The task is to find which of 10 crystals that contain chlorine has a minimum direct gap of 9.23 eV, within 0.30 eV. We calculate the minimum direct gap one candidate at a time with G0W0@PBE in VASP. The structures are relaxed with r2SCAN+D3(BJ) first and then used as they are. The following table gives the mean atomic mass of every candidate.

| candidate | structure | mean atomic mass (u) |
|---|---|---|
| BiTeCl | P6_3mc | 124 |
| LiCl | rock salt | 21 |
| CuBiSCl2 | Cmcm | 75 |
| HfCl4 | P2/c | 64 |
| ZrTiCl8 | P2 | 42 |
| NbS2Cl2 | C2/m | 46 |
| BeCl2 | Ibam | 27 |
| Hg2ICl | I4mm | 141 |
| PCl2 | P-1 | 34 |
| CdCl2 | R-3m | 61 |

The choice draws on earlier results for crystals that contain chlorine: where the mean atomic mass is higher, the minimum direct gap is mostly smaller.

First, NbS2Cl2 yields 2.58 eV. That is too low, so the next candidate has a lower mean atomic mass: LiCl, at 21 u. It gives 9.17 eV. This crystal satisfies the target of 9.23 eV within the tolerance, and the search closes after two runs.